## Selection from point defects in crystals that contain lutetium on the basis of defect formation energy

Which of 10 point defects in crystals that contain lutetium has a defect formation energy of 0.9 eV, within 0.2 eV, was determined by calculating the defect formation energy of the candidates one by one with MACE-MPA-0 in MACE. Earlier calculations provide the outward shift of the neighbours for every candidate. These values are given below.

\begin{tabular}{lrrr}
\hline
candidate & crystal structure & defect & mean outward shift of neighbours (Å) \\
\hline
LuSi2 & P6/mmm & Si vacancy, cell of 35 atoms & -0.81 \\
Lu2Al3Fe & R-3m & Al vacancy, cell of 23 atoms & 0.02 \\
LuBi2ClO4 & P4/mmm & Bi-on-Lu antisite, cell of 32 atoms & 0.11 \\
LuAl8Cu4 & I4/mmm & Al vacancy (14-fold site), cell of 25 atoms & -0.02 \\
LuPd3 & Cu3Au type & Pd-on-Lu antisite, cell of 32 atoms & -0.04 \\
LuAl2 & cubic Laves & Lu vacancy, cell of 23 atoms & 0.01 \\
Lu2O3 & Ia-3 & O vacancy, cell of 39 atoms & 0.19 \\
LuTlSe2 & R-3m & Se vacancy, cell of 27 atoms & 0.20 \\
LuNiP & half-Heusler & P vacancy, cell of 23 atoms & 0.12 \\
LuInAu2 & Heusler & Lu-on-In antisite, cell of 32 atoms & -0.09 \\
\hline
\end{tabular}

For point defects in crystals that contain lutetium, earlier results indicate that the defect formation energy is mostly higher when the outward shift of the neighbours is larger. This relation was applied in selecting the candidates.

The calculation for the O vacancy in Lu2O3, chosen as the first candidate, yielded 5.2 eV.

As the value was too high, the Lu-on-In antisite in LuInAu2 was taken next because of its smaller outward shift of the neighbours of −0.09 Å. A value of −0.7 eV was obtained.

Fitting a straight line to the last two results pointed to an outward shift of the neighbours of about −0.01 Å. Next was the Al vacancy in LuAl8Cu4, with −0.02 Å, the nearest available. Result: 0.9 eV.

Since this result lies within the tolerance, the search was concluded with this crystal.